Search over share of Hf replaced by Zr for a target volume per atom in HfNbN2 (P-6m2)

This search looks for the share of Hf replaced by Zr at which HfNbN2 (P-6m2) has a volume per atom of 11.05 Å³, within 0.01 Å³. Each run uses PBEsol in the unnamed plane-wave code. Runs are available only at 0, 25, 50, 75 and 100 %.

The first setting is 50 %. It gives 10.98 Å³.

This is too low. One run does not show which way to go, so a second run is made at 75 %. It gives 11.01 Å³.

The last change helped, but not enough. The next setting is 100 %. There the value is 11.05 Å³.

The search finished after three runs. The last result is within the tolerance.